Following the volume per atom of Ba2HfTiO6 (P4/mmm) as the strain along [001] under uniaxial stress changes, up to the target value

We want the strain along [001] under uniaxial stress at which Ba2HfTiO6 (P4/mmm) has a volume per atom of 13.541 Å³, give or take 0.010 Å³. To find it we run PBEsol calculations with the unnamed code. What we have to work with is a fixed set of settings, namely -1.5, -0.75, 0, +0.75 and +1.5 %.

The first run is at 0 %, and it comes out at 13.479 Å³. The value so far is too low, and since stretching a crystal usually gives it more volume, the next setting to try is +0.75 %, which gives 13.535 Å³. That is close enough, and with two runs made the search is finished.